At which biaxial strain in the (11-20) plane does the volume per atom of Bi (R-3m) come to 36.9 Å³, within 0.1 Å³? We answer this with HSE12 runs in the unnamed code. The only settings we can calculate are -1.6, -0.8, 0, +0.8 and +1.6 %.

First run at 0 %: 36.0 Å³. We know that stretching a crystal usually gives it more volume. With the value too low, the next setting is +0.8 %, and it returns 36.5 Å³. Drawing a straight line through the last two points puts the target near +1.44 %. At +1.6 %, the nearest option, we obtain 36.9 Å³. This is within the tolerance, so the search stops here.